The share of Ge replaced by Si giving a volume per atom of 14.357 Å³ ± 0.090 Å³ for VMoGe4 (Cmme) is sought. Runs are made with r2SCAN in the unnamed code. Calculations can be carried out at 0, 25, 50, 87.5 and 100 % and at no other settings.

A first run at 100 % gives 12.980 Å³. The first run was made at an end of the available range and gave a value that was too low, so only settings on one side remain. 87.5 % was run next and gave 13.201 Å³. The linear estimate is about 22 %. Nearest setting: 25 %. Result: 14.321 Å³. This is within the tolerance, and the search ends.